### Screening crystals that contain chlorine by static permittivity

Which of 10 crystals that contain chlorine has a static permittivity of 9.09, to within 0.20? We calculate the static permittivity one candidate at a time with PBEsol in VASP.

Earlier calculations give the minimum direct gap for every candidate, as listed here.

| candidate | structure | minimum direct gap (eV) |
|---|---|---|
| LaYCl6 | P-6 | 4.0 |
| LiClO4 | P4_2/nmc | 5.5 |
| Cs2SnBrCl5 | I4mm | 2.2 |
| Na3BrCl2 | P-3m1 | 4.2 |
| SnBN2Cl | I-4m2 | 1.3 |
| CsClO3 | Pnma | 5.6 |
| LiCl | wurtzite | 5.8 |
| KClO3 | R3m | 5.0 |
| K2BrCl | C2/m | 4.5 |
| K2TiCl6 | Fm-3m | 2.1 |

For crystals that contain chlorine, earlier results suggest that as the minimum direct gap rises, the static permittivity tends to fall. That helps in choosing which candidate to try. Our first choice is LiClO4, with a result of 5.55. That falls short. A crystal with a smaller minimum direct gap is next, namely LaYCl6 at 4.0 eV, giving 9.39. Linear estimation from the last two results points to a minimum direct gap of about 4.1 eV. Next is Na3BrCl2, closest at 4.2 eV, giving 6.15. We did not find the crystal we were looking for. The results and the guiding rule narrow the minimum direct gap down to the range from 4.0 eV to 4.2 eV, yet no untried candidate on our list sits inside it. Of everything computed, LaYCl6's value of 9.39 came closest.